**A search over the biaxial strain in the (0001) plane for a desired minimum direct gap in BN (P6_3/mmc)**

The aim is to determine the biaxial strain in the (0001) plane at which the minimum direct gap of BN (P6_3/mmc) reaches 3.22 eV to within 0.02 eV. The question is addressed through calculations with LDA (VWN) in FLEUR. The crystal structures used in these calculations had previously been relaxed with rev-vdW-DF2. Runs were possible at -2.4, -1.2, 0, +1.2 and +2.4 % only, and the discussion below is confined to these settings.

As a starting point, the calculation at -2.4 % gives 3.58 eV.

The value obtained at the extreme setting used first is too high. This leaves only the settings on one side to be examined, beginning with -1.2 %, for which the calculation gives 3.49 eV.

Linear estimation from the two latest runs suggests a setting of about +2.4 %. The nearest available choice, +2.4 %, is calculated next and yields 3.21 eV.

The deviation from the target is within the tolerance. The search is accordingly complete after three runs.